Among 10 crystals of four elements, I looked for one with a density of states at the Fermi level of 0.089 states/eV per atom within 0.020 states/eV per atom, calculating the density of states at the Fermi level with LDA in SIESTA 5.4.2 for one candidate at a time.

Table 1 lists the mean nearest-neighbour distance of each candidate, taken from earlier calculations.

| candidate | structure | mean nearest-neighbour distance (Å) |
|---|---|---|
| TaMoSe2S2 | P3m1 | 2.4636 |
| ScSbTe2S | R3m | 2.7976 |
| GaSbTeSe2 | R3m | 2.7627 |
| GaBiTeSe2 | R3m | 2.7947 |
| MgCoNi2C | P4/mmm | 2.0097 |
| InTlPN | R3m | 2.3206 |
| AlGaAsN | P3m1 | 2.0505 |
| HfRu2PbO6 | P4/mmm | 2.0777 |
| GaAsTeSe2 | R3m | 2.6751 |
| TlBAsP | R3m | 2.1459 |

Within crystals of four elements, earlier calculations show that the density of states at the Fermi level mostly moves against the mean nearest-neighbour distance, such that a larger mean nearest-neighbour distance means a lower density of states at the Fermi level. The search followed this trend. The search opened with GaSbTeSe2, which yielded 0.134 states/eV per atom. The result lies above the target, which calls for a larger mean nearest-neighbour distance. I took ScSbTe2S, at 2.7976 Å, and its calculation gave 0.009 states/eV per atom. The result lies below the target, which calls for a smaller mean nearest-neighbour distance. I took GaBiTeSe2, at 2.7947 Å, and its calculation gave 0.089 states/eV per atom. With this result inside the tolerance, I identified this crystal as the one sought.